### Uniaxial strain along z as a control parameter for the volume per atom of Al (fcc)

Calculations at the r2SCAN level with the unnamed code were used to find the uniaxial strain along z for which the volume per atom of Al (fcc) equals 15.75 Å³ to within 0.02 Å³. Runs can be performed only at the settings -3, -2.5, -2, -1.5, -1, -0.5 and 0 %, and no intermediate values are accessible.

A value of 15.92 Å³ resulted from the initial run at 0 %.

The value obtained so far was too high. Since stretching a crystal usually gives it more volume, the search moved to −1 %, which gave 15.76 Å³. The target of 15.75 Å³ is thus met within the tolerance, and the search was concluded after two runs.